**Finding the biaxial strain in the (001) plane that gives HfTiO4 (Pnc2) a chosen volume per atom**

Calculations with PBE in GPAW seek the biaxial strain in the (001) plane at which the volume per atom of HfTiO4 (Pnc2) equals 11.878 Å³, within 0.030 Å³. Runs can be made at -2.4, -1.2, 0, +1.2 and +2.4 % only.

The first run, at 0 %, gives 11.614 Å³. The last result was too low. In general, stretching a crystal usually gives it more volume. This led to +2.4 % as the next setting, with a result of 11.889 Å³. The value is within the tolerance of the target, so the search stopped. Between the runs, an interpolation puts exactly 11.878 Å³ at about +2.30 %.